## Solving for biaxial strain in the (010) plane: the minimum direct gap of Cu2SiS3 (Cmc2_1)

At which biaxial strain in the (010) plane does the minimum direct gap of Cu2SiS3 (Cmc2_1) reach 1.25 eV, within 0.02 eV? LDA calculations in Quantum ESPRESSO 7.5 answer this. The calculations start from structures already relaxed with r2SCAN. The set of possible settings consists of 0, +0.75, +1.5 and +2.25 % and nothing in between.

The first run, at +0.75 %, gives 1.35 eV. That is too high, and one run does not show which way to go, so we try +1.5 %. It gives 1.28 eV. We continue in the same direction to +2.25 % and get 1.20 eV. No available setting meets the tolerance. The neighbours +1.5 % and +2.25 % bracket the target 1.25 eV, and +1.5 % comes closest with 1.28 eV. Linear interpolation between them puts the target at about +1.78 %.

The following table collects the runs in the sequence in which they are carried out.

```
strain (%)  minimum direct gap (eV)
0.75                           1.35
1.5                            1.28
2.25                           1.20
```